This search covers 10 crystals of space group P3m1 that contain selenium. The target is a formation energy of 0.21 eV/atom, with a tolerance of 0.02 eV/atom, and I calculate the candidates singly with PBE in CP2K 2026.2. Here are the known values of the volume per atom for the candidates, taken from earlier calculations.

| candidate | volume per atom (Å³) |
|---|---|
| Hg3SeS2 | 28.5 |
| TiMoSeS | 15.8 |
| CaTiSeO2 | 15.2 |
| Zn3Sn5SeS7 | 29.5 |
| Zn3Hg5SeS7 | 24.9 |
| ZnCdHgSe3 | 28.2 |
| Hg4TeSeS2 | 30.6 |
| Zn3Pb5SeS7 | 29.3 |
| ReWMoSe9 | 31.1 |
| Ti2WMoSe2S2 | 15.8 |

Earlier results for crystals of space group P3m1 that contain selenium indicate that the formation energy tends to be higher when the volume per atom is larger, so I chose candidates with this in mind.

The first candidate is Zn3Hg5SeS7, with a formation energy of -0.38 eV/atom. The value is below the target. I therefore chose Hg4TeSeS2, with its larger volume per atom of 30.6 Å³, and got -0.15 eV/atom. The value is too low. So the next pick is ReWMoSe9, whose volume per atom is larger, at 31.1 Å³. It gives 0.22 eV/atom. I therefore ended the search here, since this is the crystal I set out to find.